Candidate by candidate, LDA calculations in SIESTA test 11 crystals that contain phosphorus for an effective electron mass within 0.02 mₑ of 0.53 mₑ. Before these calculations, r2SCAN relaxes the crystal structures.

Earlier work has calculated the band gap for all candidates. The table lists them.

| candidate | structure | band gap (eV) |
|---|---|---|
| AlGa6As5P2 | R3m | 0.7 |
| Al4SbAs2P | R3m | 0.5 |
| Al2In6AsP7 | P3m1 | 0.9 |
| Al5Ga3In4As6P6 | P1 | 0.6 |
| AlInP2 | R3m | 1.2 |
| Si2PN3 | P2_1 | 2.0 |
| GaIn4P5 | Imm2 | 0.6 |
| MgCdSi2P4 | I-4 | 1.4 |
| Al4GaP4N | Imm2 | 0.5 |
| MgCdSi2As2P2 | C2 | 1.4 |
| Ga4In4AsP7 | Pm | 0.8 |

Earlier data on crystals that contain phosphorus suggest that the band gap and the effective electron mass rise together: a larger band gap mostly comes with a larger effective electron mass. The choice of candidates follows this.

Al2In6AsP7 goes first, with an effective electron mass of 0.08 mₑ.

Since the value lies below the target, we choose Si2PN3 for its larger band gap, 2.0 eV. Its result is 0.54 mₑ.

This is the crystal the search is after, found after two runs.